## Screening formation energies of crystals that contain lithium

Which of 12 crystals that contain lithium has a formation energy of −2.0294 eV/atom, within 0.1000 eV/atom? Candidates are calculated one at a time with PBE in VASP. Known volumes per atom of the candidates, taken from earlier calculations:

```json
[
  {"candidate": "Li2Pd", "structure": "R3m", "volume per atom (Å³)": 15.7},
  {"candidate": "BaLiGaF6", "structure": "P-31c", "volume per atom (Å³)": 15.3},
  {"candidate": "LiNiF4", "structure": "Cmmm", "volume per atom (Å³)": 10.7},
  {"candidate": "CaLiAlF6", "structure": "P-31c", "volume per atom (Å³)": 12.1},
  {"candidate": "CaLi10Cd", "structure": "P6/mmm", "volume per atom (Å³)": 22.2},
  {"candidate": "Cs2Li2BrCl3", "structure": "P-4m2", "volume per atom (Å³)": 30.9},
  {"candidate": "Li3In", "structure": "Fm-3m", "volume per atom (Å³)": 18.5},
  {"candidate": "Li8Se3O", "structure": "Pm-3m", "volume per atom (Å³)": 15.3},
  {"candidate": "LiTl2FeF6", "structure": "P-3m1", "volume per atom (Å³)": 16.3},
  {"candidate": "Na3Li4AgS4", "structure": "P-43m", "volume per atom (Å³)": 19.4},
  {"candidate": "LiYSO", "structure": "P3m1", "volume per atom (Å³)": 17.9},
  {"candidate": "LiTi2BiO6", "structure": "P4/mmm", "volume per atom (Å³)": 11.8}
]
```

Previous data on crystals that contain lithium link a larger volume per atom to a higher formation energy in most cases, and that steers which candidate comes next. For Li3In, the first candidate, the calculated formation energy is −0.2523 eV/atom. With the value too high, LiNiF4 comes next for its smaller volume per atom of 10.7 Å³, and it gives −2.0679 eV/atom. Found it. This crystal meets the tolerance after two runs.